# Selecting among crystals of space group R3m by elastic constant C11

Calculations with EAM in LAMMPS are used to search 9 crystals of space group R3m for one with an elastic constant C11 of 155 GPa, within 5 GPa. Only one candidate is calculated at a time. Earlier calculations give the mean nearest-neighbour distance of the candidates, which is tabulated below.

```
candidate	mean nearest-neighbour distance (Å)
Fe2CoNi	2.516
Al3CuAg	2.756
Al2Cu4Pt	2.602
Fe2Co3Pt3	2.565
Al3NiAg	2.737
CoNi2Pd2	2.580
CoNi3Ag4	2.659
CoNi2Pt	2.503
AlCu2Pt	2.522
```

For crystals of space group R3m, earlier results indicate that the elastic constant C11 is mostly lower where the mean nearest-neighbour distance is larger. This trend is used in choosing the next candidate.

The search is begun with CoNi3Ag4, for which 193 GPa is obtained. As the result is too high, Al3NiAg is taken next, its mean nearest-neighbour distance of 2.737 Å being larger. The calculation gives 159 GPa. The crystal sought has thus been found, after two runs.